**Finding the pressure that gives HfTiO4 (I-4m2) a set density**

Which pressure gives HfTiO4 (I-4m2) a density of 6.790 g/cm³, within 0.020 g/cm³? Runs with PBEsol in VASP settle it. Calculations are limited to the settings 0, 3, 6 and 12 GPa.

The run at 0 GPa comes first and returns 6.396 g/cm³. The value so far is too low. Since pressure raises the density, the next setting is 3 GPa, which gives 6.496 g/cm³. A linear estimate based on the last two runs gives about 11.8 GPa. The closest setting available is 12 GPa, with 6.783 g/cm³. That meets the target 6.790 g/cm³ within the tolerance. Search complete after three runs.